The question is which of 14 crystals of four elements has a volume per atom of 21.7 Å³, within 0.7 Å³. I calculated candidates one at a time using r2SCAN in the unnamed code. The table below lists the mean atomic mass of each candidate, which was already known.

\begin{tabular}{lrr}
\hline
candidate & structure & mean atomic mass (u) \\
\hline
Zn5CdTe5S & P3m1 & 92 \\
Al3Ga2InN6 & Pm & 35 \\
BaSc2ZrO6 & P4/mmm & 41 \\
AgHgAsS3 & Cc & 80 \\
TiMnCo4Sn2 & P4/nmm & 72 \\
NbWSi2Ge2 & Amm2 & 80 \\
ZnAg2GeTe4 & I-4 & 108 \\
AlInBAs3 & Cm & 63 \\
Ta2NbWSi4 & Pmm2 & 94 \\
Mg2ZnSe2S & Cmc2\_1 & 51 \\
AlGaInP3 & C222\_1 & 51 \\
Cd2Hg2Te3Se & P3m1 & 136 \\
PtPb3Te2Se2 & Pm & 154 \\
Mg2GeSnSe6 & R3 & 71 \\
\hline
\end{tabular}

In earlier results for crystals of four elements, the volume per atom is mostly larger when the mean atomic mass is higher. This trend guides the choice. I began with ZnAg2GeTe4 and got 30.5 Å³. Above the target, so I went to a lower mean atomic mass. AlInBAs3 (63 u) gives 21.1 Å³. This is the crystal I was looking for, so the search ends here.